This search targets an in-plane stress of 2.49 GPa, within 0.50 GPa, for LiO (P6_3/mmc). The variable is the biaxial strain in the (11-20) plane, and PET-OMat-S calculations in UPET supply each value. Runs are available at -3, -1.5, +1.5 and +3 % and at no other settings.

Starting at +3 %, we find 4.17 GPa.

The value so far is too high. Since more stretching needs more tensile stress, the search moves to −1.5 %, which gives −2.85 GPa.

Drawing a straight line through the two latest results puts the target near +1.9 %. At +1.5 %, the closest setting on offer, the result is 2.29 GPa.

The value now falls within the tolerance, which ends the search after three runs.